The target here is a mean nearest-neighbour distance of 1.9850 Å for Ga4C3 (R-3m), accepted within 0.0020 Å. Runs at different values of the biaxial strain in the (0001) plane are calculated with HISS in the unnamed plane-wave code until one meets it. Only the settings -1.6, -0.8, 0, +0.8 and +1.6 % can be computed.

Starting at 0 %, the calculation returns 1.9937 Å. The next setting follows from the fact that stretching a crystal usually moves its atoms apart. Since the value so far is too high, the run is made at -0.8 %, and the result is 1.9839 Å. With this result inside the tolerance, the workflow stops, having used two runs in total. If the results are interpolated, the setting for exactly 1.9850 Å comes out at about -0.710 %.